The question is which biaxial strain in the (0001) plane gives LiNbO2 (P6_3/mmc) a mean nearest-neighbour distance of 2.119 Å, within 0.002 Å. It is answered by calculations with PBEsol, carried out in Quantum ESPRESSO 7.5. Calculations are available only at the following settings: -1.5, -0.75, 0, +0.75 and +1.5 %.

The search begins at 0 %, which gives 2.110 Å.

The next run uses +1.5 % and gives 2.128 Å. This choice follows from the value so far being too low, since stretching a crystal usually moves its atoms apart.

A straight line through the last two runs reaches the target at about +0.75 %. The nearest available setting is +0.75 %, which gives 2.119 Å.

The result agrees with the target of 2.119 Å within the tolerance, so the search stops here.

The following table gives each of these runs in turn, in the order in which they were carried out.

<table>
<tr><th>strain (%)</th><th>mean nearest-neighbour distance (Å)</th></tr>
<tr><td>0</td><td>2.110</td></tr>
<tr><td>1.5</td><td>2.128</td></tr>
<tr><td>0.75</td><td>2.119</td></tr>
</table>